Finding the biaxial strain in the (001) plane at which SiO2 (rutile) reaches a target lattice thermal conductivity at 300 K

For SiO2 (rutile), the biaxial strain in the (001) plane giving a lattice thermal conductivity at 300 K of 59 W/(m K) within 2 W/(m K) is located with PBEsol calculations in VASP. Computations were restricted to -2, -1, 0, +1 and +2 %.

At 0 %, the first run yields 84 W/(m K). This is too high, and one run does not show which way to go, so a second run is made at +2 %. It gives 58 W/(m K). This lies within tolerance, so the search stops after two runs.